## Adjusting the lattice parameter a of Al4SbAsP2 (Pmm2) by pressure

Using LDA+SOC in VASP, we look for the pressure at which Al4SbAsP2 (Pmm2) reaches a lattice parameter a of 3.8901 Å, allowing a deviation of 0.0060 Å. The calculations can only be run at the following settings: 0, 2, 4 and 8 GPa.

We start at 0 GPa and obtain 4.0023 Å. Our current result is too high. We know from physics that pressure usually shortens the lattice parameters. This points to 4 GPa as the next setting, and the calculation gives 3.9402 Å. The linear estimate from the last two runs is about 7.2 GPa. The nearest available setting is 8 GPa, and there the value is 3.8895 Å. This agrees with the target within the tolerance, which concludes the search.

The following table summarises the runs made, keeping the order in which they were done.

```json
[
  {"pressure (GPa)": 0, "a (Å)": 4.0023},
  {"pressure (GPa)": 4, "a (Å)": 3.9402},
  {"pressure (GPa)": 8, "a (Å)": 3.8895}
]
```